# Locating a target minimum direct gap for Zn4SeS3 (P3m1) by varying the thickness of a film with (11-20) faces

Calculations with GPAW, using revPBE, are employed to determine the thickness of a film with (11-20) faces at which the minimum direct gap of Zn4SeS3 (P3m1) equals 2.673 eV to within 0.020 eV. The calculations start from structures that had been relaxed with PBEsol. Calculations are, however, available only at 3.8, 5.7, 7.7 and 9.6 Å, so the answer must be drawn from these settings alone.

We begin at 9.6 Å, which gives 2.514 eV. 5.7 Å is taken next, because the first run, made at the outermost setting, returned a value that was too low and so left only one direction open. The value at 5.7 Å is 2.730 eV.

With the target enclosed by the runs at 5.7 Å and 9.6 Å, the calculation is repeated at 7.7 Å, which gives 2.669 eV. This falls within the tolerance, and the search concludes after three runs.

The calculations just described are summarised, run by run and in the order performed, in the following table.

| thickness (Å) | minimum direct gap (eV) |
|---|---|
| 9.6 | 2.514 |
| 5.7 | 2.730 |
| 7.7 | 2.669 |